For Zn2Al2O5 (P6_3/mmc), the goal is a density of 4.835 g/cm³ within 0.008 g/cm³, and PBEsol calculations in VASP are used to find the biaxial strain in the (10-10) plane that achieves it. Because the runs could be performed only at -3, -2, -1 and 0 %, the search for the wanted value is restricted to these settings.

Starting at 0 %, the calculation returns 4.774 g/cm³.

The value so far was too low. Because stretching a crystal usually lowers its density, the next run used −1 %, which gave 4.819 g/cm³.

The direction was right, the distance not yet sufficient, so the next run at −2 % gives 4.861 g/cm³.

Between −2 % and −1 %, two neighbouring settings, the result crosses 4.835 g/cm³, but neither value is close enough to count. The best available is −1 %, which gives 4.819 g/cm³. Interpolating linearly between the two suggests that the target would be met at about −1.4 %.

The following table summarizes each of the runs described above, listed in the order they were made.

| strain (%) | density (g/cm³) |
|---|---|
| 0 | 4.774 |
| −1 | 4.819 |
| −2 | 4.861 |